Among 14 crystals of space group P2/m that contain nitrogen, one with a density of 11.1 g/cm³, within 0.3 g/cm³, is sought. The density is obtained with PBEsol in VASP 6.6.1, one candidate per run.

For each candidate, the mean atomic mass is available in advance:

<table>
<tr><th>candidate</th><th>mean atomic mass (u)</th></tr>
<tr><td>HfNb7N8</td><td>58.81</td></tr>
<tr><td>ZrTiCr2N4</td><td>37.39</td></tr>
<tr><td>Hf3Nb3CN5</td><td>74.69</td></tr>
<tr><td>Zr7HfN8</td><td>58.07</td></tr>
<tr><td>YScAlInN4</td><td>41.46</td></tr>
<tr><td>HfNb2VN4</td><td>58.91</td></tr>
<tr><td>ScAl2InN4</td><td>33.72</td></tr>
<tr><td>TiMo3N4</td><td>48.97</td></tr>
<tr><td>Sc3AlIn2N6</td><td>39.63</td></tr>
<tr><td>SrCaN</td><td>47.24</td></tr>
<tr><td>NaScZn4N4</td><td>38.55</td></tr>
<tr><td>Hf5NbN6</td><td>89.12</td></tr>
<tr><td>Sc2AlIn3N6</td><td>45.45</td></tr>
<tr><td>Ti8CN3</td><td>36.41</td></tr>
</table>

Among crystals of space group P2/m that contain nitrogen, a higher mean atomic mass has mostly gone with a higher density in earlier results. The choice of candidates follows this trend. The first calculation, for Sc2AlIn3N6, yields a density of 6.6 g/cm³. Since the value is below the target, a crystal with a higher mean atomic mass is chosen next. This is Hf3Nb3CN5 (74.69 u), which gives 11.2 g/cm³. The result matches the target of 11.1 g/cm³ within the tolerance, so this crystal is the one sought.